Among 14 crystals that contain sulfur, one with a band gap of 0.91 eV to within 0.10 eV is sought. Candidates are calculated one after another, using GLLB-SC in GPAW. The calculations used structures previously relaxed with PBE.

The candidates and their known mean atomic mass are listed below.

```json
[
  {"candidate": "MgCu2SnS4", "structure": "I-4", "mean atomic mass (u)": 49.8},
  {"candidate": "SnS2", "structure": "I-42d", "mean atomic mass (u)": 60.9},
  {"candidate": "SnPb2SeS2", "structure": "P3m1", "mean atomic mass (u)": 112.7},
  {"candidate": "Hf3PtS8", "structure": "R-3m", "mean atomic mass (u)": 82.3},
  {"candidate": "Pb2SeS", "structure": "R-3m", "mean atomic mass (u)": 131.4},
  {"candidate": "Ba5Sr3Zn4S12", "structure": "Pm", "mean atomic mass (u)": 66.5},
  {"candidate": "HfS2", "structure": "Fd-3m", "mean atomic mass (u)": 80.9},
  {"candidate": "MgZn2Hg3S6", "structure": "P3m1", "mean atomic mass (u)": 79.1},
  {"candidate": "ZnAl2S4", "structure": "spinel", "mean atomic mass (u)": 35.4},
  {"candidate": "Cd2HgSeS2", "structure": "Imm2", "mean atomic mass (u)": 94.8},
  {"candidate": "Zn8SeS7", "structure": "P3m1", "mean atomic mass (u)": 51.7},
  {"candidate": "Cd6Se5S", "structure": "P3m1", "mean atomic mass (u)": 91.8},
  {"candidate": "HfTiS4", "structure": "P2_12_12", "mean atomic mass (u)": 59.1},
  {"candidate": "CdS", "structure": "wurtzite", "mean atomic mass (u)": 72.2}
]
```

Earlier results show that for crystals that contain sulfur the band gap is mostly smaller when the mean atomic mass is higher. The choice of candidates follows this trend.

The first candidate is HfTiS4, with a calculated band gap of 1.19 eV. As the result lies above the target, Ba5Sr3Zn4S12 is chosen next for its higher mean atomic mass of 66.5 u. It yields 4.03 eV. For Ba5Sr3Zn4S12, the result departs from the target instead of approaching it. This indicates that the mean atomic mass does not account for everything. The search continues nonetheless. Since the value exceeds the target, the search moves to a higher mean atomic mass and takes SnPb2SeS2 (112.7 u). Its result is 0.63 eV. The result is too low. The next candidate therefore has a lower mean atomic mass: Cd2HgSeS2, at 94.8 u, which gives 0.92 eV. With this result the target of 0.91 eV is met within the tolerance, and the search among the crystals ends here.